**Locating a target value of Young's modulus among crystals that contain magnesium**

This section describes a search among 10 crystals that contain magnesium for a Young's modulus of 161.2 GPa (tolerance 5.0 GPa). Candidates were calculated sequentially with PET-OMat-S in UPET 0.3.1.

For reference, the values of volume per atom obtained in earlier calculations are summarised below for all candidates.

```json
[
  {"candidate": "BaSrMgReO6 (F-43m)", "volume per atom (Å³)": 13.2},
  {"candidate": "MgAlPt2 (P2_1)", "volume per atom (Å³)": 15.5},
  {"candidate": "Mg4ZrSi2SnN8 (P1)", "volume per atom (Å³)": 12.6},
  {"candidate": "Y4Mg2Ni2CuAg (Amm2)", "volume per atom (Å³)": 21.7},
  {"candidate": "MgCr4Ga (P4/nmm)", "volume per atom (Å³)": 13.5},
  {"candidate": "Mg3Cd3SeS5 (P3m1)", "volume per atom (Å³)": 25.2},
  {"candidate": "MgZn2SeS2 (P3m1)", "volume per atom (Å³)": 22.3},
  {"candidate": "GdMgIr4 (F-43m)", "volume per atom (Å³)": 17.5},
  {"candidate": "MgZnCd2Te4 (P222_1)", "volume per atom (Å³)": 34.1},
  {"candidate": "Mg4Cd4Te7Se (P3m1)", "volume per atom (Å³)": 34.5}
]
```

Among crystals that contain magnesium, a larger volume per atom has in earlier results mostly gone with a lower Young's modulus. The selection of candidates was guided accordingly.

Starting with MgAlPt2, the calculated Young's modulus is 127.6 GPa.

The result is under the target, so we moved to BaSrMgReO6, a crystal with a smaller volume per atom (13.2 Å³). Its value is 174.3 GPa.

A straight line through the last two results puts the target at a volume per atom of about 13.8 Å³. Of the remaining candidates, MgCr4Ga comes closest (13.5 Å³), and it gives 157.9 GPa.

This crystal meets the requirement, and no further candidates were examined.